### Adjustment of the pressure for a chosen lattice parameter b of Na3LiZn2S4 (Imm2)

To find the pressure that gives Na3LiZn2S4 (Imm2) a lattice parameter b of 8.034 Å within 0.040 Å, I ran a series of PBEsol calculations with GPAW. Only a fixed set of settings could be run, namely 0, 5, 10 and 20 GPa.

The first run, at 0 GPa, gave 8.453 Å. The last result was too high, and because pressure usually shortens the lattice parameters, the following run used 10 GPa. It returned 8.019 Å. The result meets the target of 8.034 Å within the tolerance, which ended the search after two runs. Interpolating between the runs, exactly 8.034 Å would be reached at about 9.65 GPa.